For 14 crystals that contain zinc, the effective electron mass is computed one by one with revTPSS using VASP, until a value of 0.255 mₑ within 0.006 mₑ is found. The geometries used here had been relaxed with r2SCAN. Values of the band gap are available for all candidates from earlier calculations. They are set out in the following table.

```
candidate            band gap (eV)
Zn3Cd5Se4S4 (Cm)             0.918
Zn4SiGeSn2N8 (P1)            1.160
Zn4Hg2Te4SeS (C2)            0.392
Zn2AlIn3O8 (R-3m)            1.691
ZnSnO2 (Pmmn)                0.578
Zn2TeSe (I-42d)              1.381
ZnCdSn4O10 (Amm2)            0.831
Mg2Zn3O5 (Imm2)              1.550
Zn2AlGa3O8 (R-3m)            2.871
Mg5Zn3Se4S4 (Cm)             2.121
ZnCuSn4O10 (Amm2)            0.506
Zn3CdSe3S (R3m)              1.329
Mg3ZnSi2Ge2O12 (P1)          3.263
Mg2ZnCdO4 (R-3m)             1.820
```

Among crystals that contain zinc, those with a larger band gap have mostly been found to have a larger effective electron mass as well. The choice is guided accordingly.

The search is begun with ZnCdSn4O10, for which 0.200 mₑ is obtained. The value falls short of the target. Next, Zn2TeSe is chosen for its larger band gap (1.381 eV), and 0.099 mₑ is obtained. The result for Zn2TeSe moved away from the target, contrary to the rule of thumb, so the band gap is evidently not the only factor. The search is continued. Since the result is too low, a larger band gap is required. The candidate Zn2AlGa3O8 (2.871 eV) gives 0.253 mₑ. This crystal is accordingly taken as the one that was looked for, and no further crystals are examined.